# A target density among crystals of two elements

Among 11 crystals of two elements, which has a density of 5.21 g/cm³? We accept a deviation of 0.30 g/cm³. The density comes from PW91 calculations in VASP, one candidate at a time. We already have the mean atomic mass for all candidates. The table lists it.

| candidate | structure | mean atomic mass (u) |
|---|---|---|
| ZnS | wurtzite | 48.7 |
| Cu2O | Pn-3m | 47.7 |
| GaSb | zinc blende | 95.7 |
| CoO | WC type | 37.5 |
| ScF3 | ReO3 type | 25.5 |
| TaN | NiAs type | 97.5 |
| TiPd | P4/mmm | 77.1 |
| SnSe2 | CdI2 type | 92.2 |
| ZnS | zinc blende | 48.7 |
| TaP | I4_1md | 106.0 |
| Al2O3 | R-3c | 20.4 |

Among crystals of two elements, those with a higher mean atomic mass mostly have a higher density, according to earlier results. The search follows this.

First comes ZnS (zinc blende), with a result of 4.01 g/cm³.

This lies below the target. We move to a higher mean atomic mass and pick SnSe2 (92.2 u). It gives 5.20 g/cm³.

So this crystal is the one. The search took two runs.